The task is to find which of 14 point defects in crystals that contain sulfur has a change in volume per atom of 1.803 %, to within 0.200 %. We work through the candidates one by one. The calculations use rev-vdW-DF2 in VASP. For each candidate, the distance to the site's neighbours is already known from earlier calculations. The table shows these values.

\begin{tabular}{lrrr}
\hline
candidate & crystal structure & defect & mean distance to neighbours (Å) \\
\hline
PtSeS & P3m1 & 8.33\% Sb & 2.6591 \\
TaW3Te2S6 & P3m1 & 12.5\% Sb & 2.7971 \\
TaWTeS3 & P3m1 & 8.33\% Cl & 2.5776 \\
TiPbSe2S2 & P3m1 & V-doped, cell of 24 atoms & 2.4329 \\
SiSn2S4 & P2\_1/c & Au-doped, cell of 28 atoms & 2.4770 \\
Sc2Ge2S5 & P-3m1 & Br-doped, cell of 36 atoms & 2.9349 \\
W4Se5S3 & Pm & 25\% Ta & 2.5184 \\
Zr2TiVS8 & P-3m1 & Se-doped, cell of 36 atoms & 2.5836 \\
Ge8TeSe5S2 & Pm & 10\% P & 2.4481 \\
TaMoTe3S & P3m1 & 8.33\% Bi & 2.9009 \\
ZrTiSeS3 & P3m1 & Sb-doped, cell of 24 atoms & 2.6006 \\
WMoS4 & P-6m2 & P-doped, −1\% biaxial strain in the (0001) plane, cell of 24 atoms & 2.4079 \\
ZrMoS4 & P-6m2 & Bi-doped, cell of 24 atoms & 2.7115 \\
Mo3SnS8 & P-6m2 & 16.7\% Re & 2.4017 \\
\hline
\end{tabular}

Among point defects in crystals that contain sulfur, a larger distance to the site's neighbours mostly goes with a larger change in volume per atom. This is known from earlier results. It guided my choice.

Our first candidate is Mo3SnS8 with 16.7% Re, with a calculated change in volume per atom of 0.191 %. That value is too low. We move to a larger distance to the site's neighbours and take W4Se5S3 with 25% Ta, whose distance to the site's neighbours is 2.5184 Å. The result is 1.389 %. We draw a straight line through the last two results. It meets the target at a distance to the site's neighbours of about 2.5587 Å. The nearest remaining crystal is TaWTeS3 with 8.33% Cl (2.5776 Å). Its result is 0.224 %. The result for TaWTeS3 with 8.33% Cl moved away from the target. This goes against the rule of thumb. So distance to the site's neighbours is not all that counts. We continue the search. Since the result is too low, we look for a larger distance to the site's neighbours. Bi-doped ZrMoS4 has 2.7115 Å. Its result is 5.896 %. Fitting a straight line to the last two results, we expect the target at a distance to the site's neighbours of about 2.6149 Å. The best match left is Sb-doped ZrTiSeS3, with 2.6006 Å. This gives 1.751 %. The value is close enough to 1.803 %. This crystal is the answer.